The task is to find, among 11 crystals of space group I2_12_12_1, a crystal with a density of 5.633 g/cm³, give or take 0.090 g/cm³. We compute the candidates one by one with PET-OMat-S in UPET 0.3.1. The mean atomic mass of each candidate is already known:

```
candidate   mean atomic mass (u)
ZnSnTeC                    80.93
AlGaPN                     35.42
InCuTeS                    84.51
MgSnSbP                    73.94
Al3InAs2P2                 50.94
ZnGeAsP                    60.98
ZnHg2Te3                  141.56
AlAgTeS                    73.63
AlGaBiAs                   95.15
AlGaAsP                    50.65
In2SbAs                   106.58
```

We use a trend from earlier results for crystals of space group I2_12_12_1: where the mean atomic mass is higher, the density is mostly higher.

The first candidate is Al3InAs2P2. Its density comes out as 3.613 g/cm³.

This is too low, so we pick a crystal with a higher mean atomic mass: AlGaBiAs, at 95.15 u. It gives 5.605 g/cm³.

This crystal is the one we were looking for.